The volume per atom of ScInN2 (P3m1) depends on the share of In replaced by Ga. We look for the share of In replaced by Ga that gives 13.777 Å³, within 0.100 Å³. For this we run PBE calculations in the unnamed code. The runs are limited to 0, 33.3, 66.7 and 100 %.

We start at 33.3 %. The result is 14.466 Å³.

The value is too high. To find the direction, we try 0 %. This gives 15.246 Å³.

A linear estimate from the last two runs points to about 63 %. We take the nearest setting, 66.7 %. The result is 13.780 Å³.

This value is close enough to the target. No further runs are needed.